To determine the strain along [0001] under uniaxial stress that gives Ga2CS (R3m) a mean nearest-neighbour distance of 2.079 Å (within 0.001 Å), I performed calculations with PET-OMat-S in UPET. The available data are limited to the settings -2, -1, 0, +1 and +2 %.

A first calculation at 0 % yields 2.086 Å. The value so far is too high. Since stretching a crystal usually moves its atoms apart, I move to -2 %, which gives 2.079 Å. This meets the target of 2.079 Å within the tolerance, which concludes the search.